# Finding a crystal with a given effective electron mass among crystals that contain nitrogen

This section identifies which of 14 crystals that contain nitrogen has an effective electron mass of 0.176 mₑ, within 0.010 mₑ. We calculated candidates one by one with MS2 in VASP 6.6.1. The crystal structures had been relaxed beforehand with PBE.

The table below lists the band gap of each candidate from earlier calculations.

```
candidate          band gap (eV)
Al7BN8 (P3m1)                4.3
ScGaInN3 (P3m1)              0.9
ZrSi2GeSn2N8 (Pm)            1.5
Y2InN3 (Immm)                1.5
ScInN2 (P3m1)                0.8
Ga3InN4 (Pm)                 0.8
AlGa4N5 (I-4m2)              2.0
ScAlIn2N4 (P4mm)             0.6
Zr2Si2GeSnN8 (Pm)            2.1
YAl7N8 (P3m1)                2.8
Si2GeN4 (Pm)                 3.7
Al7GaN8 (P3m1)               3.6
MgSiN2 (Pna2_1)              4.3
LuY3N4 (Pm-3m)               0.4
```

For crystals that contain nitrogen, earlier results show that the effective electron mass is mostly larger where the band gap is larger. The search made use of this. The first calculation, for Si2GeN4, gives 0.367 mₑ. The result exceeds the target. ZrSi2GeSn2N8, with its smaller band gap of 1.5 eV, gives 0.287 mₑ. To lower the result, we chose LuY3N4, whose band gap is smaller (0.4 eV). This gives 0.184 mₑ. Its value matches 0.176 mₑ within the tolerance, so this crystal is the one we looked for.